### Selecting from crystals with the zinc-blende structure by band gap

Among 11 crystals with the zinc-blende structure, the search is for one with a band gap of 1.70 eV within 0.20 eV, using PBE0@PBE calculations in GPAW, one candidate at a time. Before these calculations, all structures were relaxed with PBE.

Each candidate's mean atomic mass, known beforehand, appears in the table below.

| candidate | mean atomic mass (u) |
|---|---|
| AlSb | 74 |
| AlP | 29 |
| MgTe | 76 |
| AlN | 20 |
| SiC | 20 |
| LiCl | 21 |
| BN | 12 |
| SiGe | 50 |
| BeS | 21 |
| AlAs | 51 |
| BAs | 43 |

The choice draws on earlier results for crystals with the zinc-blende structure: those with a higher mean atomic mass mostly show a smaller band gap. The search opens with AlP, which gives 2.95 eV. The value lies above the target, so the search turns to a higher mean atomic mass and takes SiGe, at 50 u. This gives 1.75 eV. With this result, the crystal sought has been found.